9 films that contain tin. Looking for a maximum atomic spin moment of 3.2 μB (within 0.1 μB). One calculation per candidate, LDA in CP2K. Before these runs, all structures were relaxed with PBEsol. Density of states near the Fermi level of the candidates, from earlier calculations:

```
candidate           crystal structure                     film  DOS within 0.2 eV of the Fermi level (states/eV per atom)
TiCo2Sn(110)                  Heusler                    8.5 Å                                                      0.782
FeSn(10-10)                    P6/mmm                    7.5 Å                                                      0.921
CrSn2(0001)                    P6_422                    7.4 Å                                                      0.740
MnNi2Sn(110)                  Heusler                    4.2 Å                                                      0.777
Mn3Sn(0001)                  P6_3/mmc                    8.5 Å                                                      1.118
Mn5Al3Co10Sn2(110)                  –  10 Å, Sn at the surface                                                      0.862
Mn2CuSn(100)                     Ama2                    8.6 Å                                                      0.809
Fe5Ge3Sn2(10-10)                    –   7 Å, Sn at the surface                                                      0.829
VCo2Sn(110)                   Heusler                    4.2 Å                                                      1.331
```

We pick using a trend seen before in films that contain tin. Those with a higher density of states near the Fermi level mostly have a smaller maximum atomic spin moment. The trend is not assumed beyond films that contain tin. Run 1 is Mn2CuSn(100). Its maximum atomic spin moment comes out at 3.7 μB. Too high. Next comes Mn5Al3Co10Sn2(110), whose density of states near the Fermi level is higher at 0.862 states/eV per atom. Its result is 3.2 μB. That matches the target of 3.2 μB. This is the crystal we looked for.